**Search for a specified band gap among crystals of space group R3m**

Which of 15 crystals of space group R3m has a band gap of 1.612 eV, to within 0.060 eV? To answer this, the band gap is calculated for individual candidates in turn, using PBE+D3 in CP2K. Structural relaxation was carried out in advance with PBE, not with the method used for the values reported here. The mean atomic mass of each candidate is already known and is listed below.

```
candidate    mean atomic mass (u)
ZnCdTeSe                     96.1
Al3Ga4P7                     41.2
Ge2SiN4                      32.8
Si7SnC8                      25.7
Bi3Sb5                      154.5
Al2Ga3As3P2                  55.0
GaInSb2                     107.0
Ga2AsP                       61.3
Ga5Sb3As2                    86.4
Ba3Sr2Al9                    59.3
GaAlAs2                      61.6
CsGeBr3                      89.1
GaInAsN                      68.4
GaInP2                       61.6
GaInAs2                      83.6
```

Previous results for crystals of space group R3m suggest that a higher mean atomic mass is mostly accompanied by a smaller band gap. The next candidate is chosen on this basis.

A first calculation, for ZnCdTeSe, gives 0.603 eV. Since the result falls short of the target, the next candidate should have a lower mean atomic mass. This is Al3Ga4P7 (41.2 u), which gives 1.624 eV. This crystal matches the target of 1.612 eV within the tolerance. The search ends after two runs.